For ZrTaC2 (P4/mmm), which biaxial strain in the (001) plane brings the in-plane stress to -11.541 GPa, within 1.000 GPa? We calculate it with PBEsol, using VASP 6.6.1. Only -1.6, -0.8, +0.8 and +1.6 % are possible settings for a run here.

The first run, at -0.8 %, gives -5.863 GPa.

We are too high at the moment. We know that more stretching needs more tensile stress. That points to -1.6 %, which gives -12.169 GPa.

That is within the tolerance, so the search stops here.